## Finding the shear strain between [001] and [100] that gives GeSnO4 (Pmn2_1) the right mean nearest-neighbour distance

The aim here is to find the shear strain between [001] and [100] at which the mean nearest-neighbour distance of GeSnO4 (Pmn2_1) reaches 1.925 Å, within 0.001 Å. Calculations with rigid-ion Morse in LAMMPS 22 Jul 2025 provide the answer. Because runs can only be performed at 0, +1.12, +2.25 and +3.38 %, the question comes down to choosing among these settings.

A first calculation at +1.12 % yields 1.922 Å. That is too low, but a single run does not reveal which way to go, so a second run follows at +3.38 %. It gives 1.916 Å. On a linear estimate, the target lies at about 0.0 %. The nearest setting that can be used is 0 %, and it gives 1.925 Å. This result is close enough to the target of 1.925 Å, and the search stops.

For reference, all of these runs are collected here in the sequence in which they were made.

```
strain (%)	mean nearest-neighbour distance (Å)
1.12	1.922
3.38	1.916
0	1.925
```